## Protocol: the pressure needed for a target lattice parameter c of NbCoO4 (Cmmm)

Aim: the pressure that brings the lattice parameter c of NbCoO4 (Cmmm) to 2.953 Å, within 0.002 Å. Method: WC in Quantum ESPRESSO 7.5. The protocol allows runs at 0, 5, 10 and 15 GPa and at no other settings.

I begin with a run at 0 GPa and obtain 2.979 Å. So far the value is too high. It is known that pressure usually shortens the lattice parameters. I therefore choose 10 GPa as the next setting and obtain 2.953 Å. This is close enough to 2.953 Å, so no further run is needed.